**Tuning the ionisation energy of GaAlP2 (P3m1) through the thickness of a film with (11-20) faces**

To find the thickness of a film with (11-20) faces at which GaAlP2 (P3m1) attains an ionisation energy of 5.91 eV, within 0.01 eV, we performed a series of LDA calculations with GPAW. The structures entering the calculations were taken from an earlier relaxation with PBE. Since runs are possible only at 3.9, 5.8, 7.8 and 9.7 Å, the answer is restricted to these values.

At 3.9 Å, the initial run gives 6.06 eV.

With the first run at the edge of the range giving too high a value, the search could continue in one direction only, and the run at 7.8 Å then gave 5.88 eV.

The target therefore lies between the results at 3.9 Å and 7.8 Å, so the next calculation was made at 5.8 Å, between the two. It gives 5.91 eV.

This value lies within the tolerance, so the search was complete after three runs.